Calculations with VASP at the PBE level were carried out candidate by candidate to find which of 11 crystals of three elements has a formation energy of −0.334 eV/atom within 0.070 eV/atom.

The mean atomic mass of each candidate, which was already known, is listed in the following table.

| candidate | structure | mean atomic mass (u) |
|---|---|---|
| TbGaCo | Pnma | 95.86 |
| NbPdSi | Pnma | 75.80 |
| ScGaO3 | R-3 | 32.54 |
| Y2Mn12P7 | P-6 | 50.19 |
| FeNiO3 | R32 | 32.51 |
| HfTiSi4 | C2/m | 56.45 |
| Sr2MnGe3 | Pnnm | 74.68 |
| SrMn2O3 | Cmmm | 40.92 |
| Er2Co3Tc | P6_3/mmc | 101.39 |
| DyFe6Si6 | P6/mmm | 51.24 |
| In3AuSn | Cm | 132.03 |

Since earlier results for crystals of three elements show that a higher mean atomic mass mostly goes with a higher formation energy, the candidates are chosen with this in mind.

The first candidate is DyFe6Si6, with a calculated formation energy of −0.475 eV/atom. As the result is too low, HfTiSi4 was taken next because of its higher mean atomic mass, 56.45 u, and it gives −0.548 eV/atom. Contrary to the rule of thumb, the result for HfTiSi4 moved away from the target, which shows that the mean atomic mass alone does not determine the outcome. Since the result falls short of the target, we moved to a higher mean atomic mass and calculated Sr2MnGe3 (74.68 u), obtaining −0.366 eV/atom. This crystal is therefore the one that was looked for, and the search ends after three runs.